Among 11 crystals that contain potassium, a crystal with a band gap of 2.702 eV, within 0.200 eV, was sought. The band gap was calculated for one candidate at a time with r2SCAN+D3(BJ)-ATM in the unnamed plane-wave code.

Values of the formation energy from earlier calculations are collected below for all candidates.

```
candidate   structure  formation energy (eV/atom)
KNaNb2O6          R3m                      -2.770
K2TaBiO6         Amm2                      -2.097
KSrCO3F         P-6m2                      -2.644
K2TaNbO6        Fm-3m                      -2.881
KNbO3             R-3                      -2.766
K3Ta2NbSe9     P4/mmm                      -0.932
KLiNb2O6          R3m                      -2.749
K2TaNbO6           Pm                      -2.884
K4CdAsP           R3m                      -0.510
K2TaBiO6        Fm-3m                      -2.117
KY2CuS4          Cmcm                      -2.016
```

For crystals that contain potassium, earlier results indicate that the band gap tends to be smaller when the formation energy is higher. This was used to select the next candidate. The first candidate is KY2CuS4, with a band gap of 1.160 eV. This is below the target, so a crystal with a lower formation energy was chosen next: KNaNb2O6, whose formation energy is -2.770 eV/atom. It gives 2.733 eV. With 2.733 eV, KNaNb2O6 satisfies the target of 2.702 eV. In total, two runs were made.